Value of biaxial strain in its plane giving a required minimum direct gap for HfSe2 (single layer)

Runs with PBE+SOC in FLEUR determine at which biaxial strain in its plane the minimum direct gap of HfSe2 (single layer) comes to 1.22 eV, within 0.01 eV. The structures used here were relaxed with PBEsol in advance. Runs are possible only at the following settings: -0.8, 0, +0.8 and +1.6 %.

The first run, at 0 %, gives 1.18 eV.
The result lies below the target, and a single run gives no direction. The run at +0.8 % gives 1.22 eV.
This is within the tolerance. The search is complete after two runs.